Calculations with PBE in VASP are used to find at which biaxial strain in the (110) plane the density of Cd2Co3Ni3C2 (P4mm) comes to 8.632 g/cm³, within 0.007 g/cm³. Runs could be performed at 0, +0.5, +1 and +1.5 % and at no other settings.

At 0 %, the first run yields 8.773 g/cm³. The value so far was too high. Since stretching a crystal usually lowers its density, the next run moved to +0.5 %, which gave 8.727 g/cm³. A straight line through the last two runs reaches the target at about +1.53 %. The nearest available setting is +1.5 %, which gives 8.629 g/cm³. That result is within the tolerance, and no further runs were needed.